Looking for the biaxial strain in the (001) plane that gives V2Al5 (P4/mbm) a density of 3.626 g/cm³ (within 0.005 g/cm³). Using PET-MAD-S 1.6 in UPET. The available settings are -0.5, 0, +0.5 and +1 %. Nothing in between can be run.

Initial setting 0 %. Got 3.656 g/cm³. So far the value is too high. We know that stretching a crystal usually lowers its density. That points to +1 %, which gives 3.593 g/cm³.

By a straight line through the last two points, the target lies at about +0.48 %. The run at +0.5 %, the closest setting available, gives 3.625 g/cm³. The result is within the tolerance. The search is finished after three runs.